Which of 12 crystals that contain selenium has a band gap of 2.0 eV, within 0.1 eV? The band gap is calculated for one candidate at a time with GLLB-SC in GPAW. Before these calculations, the structures were relaxed with PBEsol. The known mean atomic masses of the candidates are as follows.

```json
[
  {"candidate": "Cd4Hg2SeS5 (P3m1)", "mean atomic mass (u)": 90.84},
  {"candidate": "Ge3SnSe8 (P-4)", "mean atomic mass (u)": 80.70},
  {"candidate": "Sr3GeSe (P3m1)", "mean atomic mass (u)": 82.89},
  {"candidate": "Zn2BeHgTe2Se2 (Pmm2)", "mean atomic mass (u)": 94.19},
  {"candidate": "Pb3TeSeS (P3m1)", "mean atomic mass (u)": 143.37},
  {"candidate": "ZnSnSeS (R3m)", "mean atomic mass (u)": 73.78},
  {"candidate": "Mg5HgSe5S (Cm)", "mean atomic mass (u)": 62.42},
  {"candidate": "ZrSnSe2S2 (C2)", "mean atomic mass (u)": 72.00},
  {"candidate": "MgZn3Se2S2 (P3m1)", "mean atomic mass (u)": 55.31},
  {"candidate": "BeSe (zinc blende)", "mean atomic mass (u)": 43.99},
  {"candidate": "Li2HfPbSe4 (Pmm2)", "mean atomic mass (u)": 89.43},
  {"candidate": "NaTlSb2Se4 (C2/m)", "mean atomic mass (u)": 98.35}
]
```

The choice is guided by earlier results for crystals that contain selenium, in which a higher mean atomic mass is mostly accompanied by a smaller band gap.

For Cd4Hg2SeS5, the first candidate, the band gap comes out at 1.0 eV.

The result falls short of the target. The next candidate is therefore ZrSnSe2S2, whose mean atomic mass is lower at 72.00 u, and it yields 2.0 eV.

As the value meets the target of 2.0 eV within the tolerance, the search ends with this crystal.